Calculations with r2SCAN in the unnamed plane-wave code are used to identify which of 15 crystals that contain phosphorus has an effective electron mass of 0.081 mₑ, to within 0.010 mₑ. They are done one candidate at a time. The table below lists the band gap of every candidate, taken from earlier calculations.

```
candidate       structure  band gap (eV)
ZnSnP2              I-42d           1.25
Al5As2P2N             R3m           0.42
AlIn5As2P4             Cm           1.09
MgCdSi2As2P2          P-4           1.66
Cd2Sn2AsP3             C2           0.56
Al4As2PN               Cm           0.49
Al3InSb2P2            R3m           0.90
Al7As5P2              R3m           1.74
Al7As6P               R3m           1.76
Mg6As3P              R-3m           1.08
Ag10P2S8I3Cl           Cm           1.50
Cs4CdAsP              R3m           0.92
AlP           zinc blende           1.93
Al2SbP               P3m1           0.75
Ga4SbAsP2              Pm           0.33
```

Since earlier results for crystals that contain phosphorus show that a larger band gap mostly comes with a larger effective electron mass, the candidates are chosen with this in mind.

The first candidate is Al5As2P2N, and its effective electron mass comes out as 0.199 mₑ. This is too high, so a crystal with a smaller band gap is chosen next: Ga4SbAsP2, with a band gap of 0.33 eV. It gives 0.078 mₑ. The result falls within the tolerance, and the search among the crystals stops here after two runs.